Search among crystals of three elements for a specified band gap

For 12 crystals of three elements, the band gap is computed one by one with HSE06@PBE using GPAW 26.7.0, until a value of 0.7 eV within 0.1 eV is found. All crystal structures had first been relaxed with PBE+D3(BJ) before the values were calculated.

Each candidate is listed with its mean atomic mass, which is known beforehand.

```json
[
  {"candidate": "Cd2BrCl3", "structure": "P3m1", "mean atomic mass (u)": 68.5},
  {"candidate": "Ga8TeSe7", "structure": "P3m1", "mean atomic mass (u)": 77.4},
  {"candidate": "W3SeS5", "structure": "Cm", "mean atomic mass (u)": 87.9},
  {"candidate": "LiBiCl4", "structure": "C2/m", "mean atomic mass (u)": 59.6},
  {"candidate": "ZnSn2O3", "structure": "P2_1/m", "mean atomic mass (u)": 58.5},
  {"candidate": "Zr2Hf3S10", "structure": "C2/m", "mean atomic mass (u)": 69.2},
  {"candidate": "Bi3As5O12", "structure": "P1", "mean atomic mass (u)": 59.7},
  {"candidate": "In2SbBr", "structure": "Cm", "mean atomic mass (u)": 107.8},
  {"candidate": "ZnPS3", "structure": "C2/m", "mean atomic mass (u)": 38.5},
  {"candidate": "Zr2Hf3Se10", "structure": "P-3m1", "mean atomic mass (u)": 100.5},
  {"candidate": "MgSn5O6", "structure": "Pm", "mean atomic mass (u)": 59.5},
  {"candidate": "Sn3PbO4", "structure": "I4mm", "mean atomic mass (u)": 78.4}
]
```

Earlier results for crystals of three elements show that a higher mean atomic mass mostly goes with a smaller band gap. This is used to guide the choice of candidates.

A first calculation is made for MgSn5O6, giving 1.1 eV. Since the result is too high, a higher mean atomic mass is required. The candidate Cd2BrCl3 (68.5 u) gives 4.0 eV. For Cd2BrCl3, the rule of thumb fails, as the result departs from the target. Other factors besides the mean atomic mass must play a part, and the search proceeds. As the value lies above the target, In2SbBr is selected, having a higher mean atomic mass of 107.8 u. It gives 0.7 eV. This crystal is accordingly taken as the one that was looked for, and no further crystals are examined.